We search 10 crystals of space group P-3m1 for a density of 10.622 g/cm³, within 0.200 g/cm³, calculating one candidate at a time with PET-MAD-S 1.6 in UPET 0.3.1. For all candidates, the mean atomic mass is known in advance:

| candidate | mean atomic mass (u) |
|---|---|
| Cs2SnF6 | 55.4 |
| Sb2O3 | 58.3 |
| Y2O3 | 45.2 |
| As2O3 | 39.6 |
| Bi2O3 | 93.2 |
| CuAu3Sn4 | 141.2 |
| V2Tl4O7 | 79.3 |
| Y2GaInSe6 | 83.6 |
| Hf3Zn2Au | 143.9 |
| CuRh | 83.2 |

Among crystals of space group P-3m1, a higher mean atomic mass has mostly gone with a higher density in earlier results, and the search uses this as a guide. The search begins with Y2GaInSe6. Its density is 4.804 g/cm³. Being below the target, this calls for a higher mean atomic mass. Hf3Zn2Au, at 143.9 u, gives 13.083 g/cm³. Being above the target, this calls for a lower mean atomic mass. Bi2O3, at 93.2 u, gives 10.100 g/cm³. This is too low, so a crystal with a higher mean atomic mass is next: CuAu3Sn4, with a mean atomic mass of 141.2 u. It gives 10.729 g/cm³. The crystal matches the target value 10.622 g/cm³ within the tolerance, which ends the search.